**Finding a crystal with a chosen effective electron mass among crystals that contain selenium**

Which of 11 crystals that contain selenium has an effective electron mass of 0.71 mₑ, within 0.07 mₑ? To answer this, the effective electron mass is calculated for one candidate at a time with rVV10 in the unnamed plane-wave code.

Previous calculations give the minimum direct gap for each of the candidates. These values are set out in the table that follows.

| candidate | minimum direct gap (eV) |
|---|---|
| H2Se6C7 (P-1) | 0.87 |
| Ge4TeSe2S (Pm) | 0.74 |
| Sn2SeS (Pmn2_1) | 0.97 |
| InSbSe3 (R3m) | 0.57 |
| Mo2SeS3 (P3m1) | 1.14 |
| W3MoSe8 (P-6m2) | 1.14 |
| H2SeC10O2F4 (P-1) | 2.67 |
| H4SeCN2 (Pmc2_1) | 2.64 |
| AsSe2 (C2) | 0.80 |
| WTeSe (Cm) | 0.88 |
| W4Te7Se (Pm) | 0.78 |

Earlier results for crystals that contain selenium show that those with a larger minimum direct gap mostly have a larger effective electron mass. This trend, which holds for crystals that contain selenium, guides the choice of candidates. Beginning with Sn2SeS, the result is 0.19 mₑ. The value is too low. A crystal with a larger minimum direct gap is taken next, Mo2SeS3 (1.14 eV), and gives 0.68 mₑ. The search therefore ends here, after two runs, with this crystal as the answer.